At what biaxial strain in the (0001) plane does the strain normal to the plane of NaN3 (R-3m) reach -0.671 %, to within 0.070 %? We answer this with calculations using r2SCAN+rVV10 in VASP. The settings at which a run can be made are -1.6, -0.8, +0.8 and +1.6 %, and none besides.

A first calculation at -1.6 % yields 0.685 %. As the current value is too high and a crystal that is stretched in a plane usually gets thinner across it, the search moves to +0.8 %. This gives -0.346 %.

Drawing a straight line through the two most recent results, we expect the target near +1.56 %. We therefore run at +1.6 %, the closest setting to hand, and obtain -0.698 %. The target is reached at +1.6 %, where the value is -0.698 %, after three runs.